## Which of the films with (010) faces that contain tin has the wanted surface energy?

Using SevenNet-0 in SevenNet, I calculate the surface energy of one candidate at a time until one of 16 films with (010) faces that contain tin reaches 0.95 J/m², within 0.04 J/m². I start from the mean nearest-neighbour distance of each candidate, known from earlier calculations:

<table>
<tr><th>candidate</th><th>crystal structure</th><th>film</th><th>mean nearest-neighbour distance (Å)</th></tr>
<tr><td>SnSiO4(010)</td><td>P2_12_12</td><td>7.4 Å</td><td>1.7592</td></tr>
<tr><td>Si4Ge6SnPb(010)</td><td>Cm</td><td>6.1 Å</td><td>2.4530</td></tr>
<tr><td>Cd2SnO4(010)</td><td>Pbam</td><td>14.9 Å</td><td>2.1366</td></tr>
<tr><td>Cu2AgSn(010)</td><td>P2_1/m</td><td>9.0 Å</td><td>2.6862</td></tr>
<tr><td>Sn3PbO8(010)</td><td>Cmmm</td><td>6.8 Å</td><td>2.0573</td></tr>
<tr><td>BaAg2SnS4(010)</td><td>I222</td><td>7.1 Å</td><td>2.5210</td></tr>
<tr><td>AuPtSn8(010)</td><td>C222</td><td>5.9 Å</td><td>2.8073</td></tr>
<tr><td>SnPb2SeS2(010)</td><td>Cm</td><td>8.5 Å</td><td>2.7270</td></tr>
<tr><td>Si2GeSnC2(010)</td><td>Cm</td><td>5.1 Å</td><td>1.9790</td></tr>
<tr><td>HfSn3O8(010)</td><td>Cmmm</td><td>3.4 Å</td><td>2.0525</td></tr>
<tr><td>SnS(010)</td><td>Pnma</td><td>6.0 Å</td><td>2.5191</td></tr>
<tr><td>Na2ZnSnO4(010)</td><td>C2/m</td><td>4.7 Å</td><td>2.0609</td></tr>
<tr><td>Si3Ge3SnC(010)</td><td>Cm</td><td>7.7 Å</td><td>2.1759</td></tr>
<tr><td>In2SiSnO7(010)</td><td>Cm</td><td>13.3 Å</td><td>1.8521</td></tr>
<tr><td>Ni2CuSn(010)</td><td>Ama2</td><td>9.2 Å</td><td>2.4980</td></tr>
<tr><td>NiAuSn8(010)</td><td>C222</td><td>5.8 Å</td><td>2.7149</td></tr>
</table>

Among films with (010) faces that contain tin, a larger mean nearest-neighbour distance mostly goes with a lower surface energy, as earlier results show. This tells me which candidate to try. First I calculate Si2GeSnC2(010), which gives 0.90 J/m². Too low, so the next candidate should have a smaller mean nearest-neighbour distance. I pick In2SiSnO7(010), with 1.8521 Å, which gives 0.91 J/m². So this is the crystal the search was after, and I stop here.